# Finding a chosen surface energy in one of the films with (010) faces

Which of 10 films with (010) faces has a surface energy of 0.84 J/m², within 0.06 J/m²? The surface energy is calculated for one candidate at a time, with SevenNet-l3i5+D3(BJ) in SevenNet 0.13.0.

Known mean nearest-neighbour distances from earlier calculations, listed by candidate:

```
candidate	crystal structure	film	mean nearest-neighbour distance (Å)
SiGeN2O(010)	Cm	4.5 Å	1.6901
AlIn2AsP2(010)	Cm	10.3 Å	2.4365
YTaPb2O6(010)	Amm2	9.3 Å	2.0701
ZrSi3O8(010)	Cmmm	9.5 Å	1.7825
YTaO4(010)	P2/c	11.1 Å	1.9695
ZrHfO4(010)	Pc	10.1 Å	2.0681
Al2GaP3(010)	Cc	17.5 Å	2.3404
MgZnO2(010)	Cmmm	11.7 Å	1.9339
Ga3InAs4(010)	Cm	10.2 Å	2.4697
Mg4TeSe3(010)	Cm	6.4 Å	2.5439
```

Among films with (010) faces, a larger mean nearest-neighbour distance mostly goes with a lower surface energy. This is known from earlier results. The search uses it to pick candidates.

1. First: Ga3InAs4(010). Result: 0.69 J/m².
2. Too low. So the next pick has a smaller mean nearest-neighbour distance. AlIn2AsP2(010), with 2.4365 Å, gives 0.84 J/m².

This is the crystal the search was for. The search ends.